## The ionisation energy of films that contain nitrogen and the closest match to a target

Of 10 films that contain nitrogen, one is sought whose ionisation energy comes to 3.6 eV, within 0.1 eV. Each candidate is calculated in turn with r2SCAN+D3(BJ) in VASP 6.6.1. All structures come from an earlier relaxation with PBEsol. The following table lists the band gap for every candidate, taken from earlier calculations.

```
candidate       crystal structure    film  band gap (eV)
NaSnN(11-20)               P6_3mc   8.3 Å          0.742
Si3N4(0001)                P6_3/m   7.3 Å          2.318
Ga3AsPN(010)                   Cm   7.3 Å          1.893
NaN3(100)                    C2/m  17.7 Å          4.498
AlGaAsN(11-20)                R3m   7.1 Å          0.713
Ca2HN(10-10)                P-3m1  15.0 Å          0.719
CaGeN2(110)                 I-42d   7.7 Å          2.389
Si2GeN4(010)               P2_1/m   7.4 Å          1.311
CdCN2(110)                  I-42d  13.8 Å          2.473
MgSnN2(11-20)                 R3m   3.4 Å          1.456
```

The search is guided by a trend seen in earlier results for films that contain nitrogen: where the band gap is larger, the ionisation energy is mostly higher as well. The first candidate is CaGeN2(110), with an ionisation energy of 4.7 eV. The value is too high. With a smaller band gap of 1.456 eV, MgSnN2(11-20) is next and gives 5.6 eV. For MgSnN2(11-20), the result moved the wrong way. The band gap is therefore not the only guide. Since the value lies above the target, Ca2HN(10-10) is chosen next for its smaller band gap of 0.719 eV. It yields 2.0 eV. A straight line through the two latest results gives about 1.047 eV for the band gap. The nearest candidate left, Si2GeN4(010) at 1.311 eV, gives 6.1 eV. A linear estimate from the last two results points to a band gap of about 0.950 eV. The closest remaining candidate is NaSnN(11-20), at 0.742 eV, which gives 3.5 eV. Its result meets the target of 3.6 eV within the tolerance, and the search among the crystals ends.